Screening oxygen interstitials in crystals that contain phosphorus for a target defect formation energy

The task is to find, among 10 oxygen interstitials in crystals that contain phosphorus, a crystal whose defect formation energy is -1.33 eV within 0.20 eV. Each candidate is computed in turn with r2SCAN in the unnamed code.

From earlier calculations we already have the maximum shift of a host atom for every candidate:

```json
[
  {"candidate": "In4As2PN", "crystal structure": "Cm", "defect": "O interstitial, cell of 33 atoms", "max. shift of a host atom (Å)": 0.483},
  {"candidate": "ZnSnAsP", "crystal structure": "Cc", "defect": "O interstitial, cell of 33 atoms", "max. shift of a host atom (Å)": 0.537},
  {"candidate": "Al5GaP6", "crystal structure": "Cm", "defect": "O interstitial, cell of 49 atoms", "max. shift of a host atom (Å)": 0.469},
  {"candidate": "V5P3N", "crystal structure": "P6_3/mcm", "defect": "O interstitial, cell of 37 atoms", "max. shift of a host atom (Å)": 0.665},
  {"candidate": "Ta2BP", "crystal structure": "R-3m", "defect": "O interstitial, cell of 29 atoms", "max. shift of a host atom (Å)": 0.185},
  {"candidate": "Ga2InP3", "crystal structure": "I-4m2", "defect": "O interstitial, cell of 31 atoms", "max. shift of a host atom (Å)": 0.473},
  {"candidate": "BPO4", "crystal structure": "I-4", "defect": "O interstitial, cell of 49 atoms", "max. shift of a host atom (Å)": 0.723},
  {"candidate": "Ga4In2Sb3P3", "crystal structure": "Pmm2", "defect": "O interstitial, cell of 25 atoms", "max. shift of a host atom (Å)": 0.410},
  {"candidate": "SrZrNi4P4", "crystal structure": "C2/m", "defect": "O interstitial, cell of 31 atoms", "max. shift of a host atom (Å)": 0.619},
  {"candidate": "BaSnP2O8", "crystal structure": "C2/m", "defect": "O interstitial, cell of 37 atoms", "max. shift of a host atom (Å)": 1.044}
]
```

Among oxygen interstitials in crystals that contain phosphorus, earlier results show that the defect formation energy is mostly higher where the maximum shift of a host atom is larger. This rule guides the search.

1. The first candidate is the O interstitial in BaSnP2O8, whose defect formation energy comes out as 2.02 eV.
2. Too high, then. Next is the O interstitial in SrZrNi4P4, whose maximum shift of a host atom of 0.619 Å is smaller, and it yields -1.09 eV.
3. The last two results, joined by a straight line, point to a maximum shift of a host atom of about 0.586 Å. Nearest among those left is the O interstitial in ZnSnAsP (0.537 Å), which yields -1.43 eV.

Here we have found the crystal in question, and no further run is needed.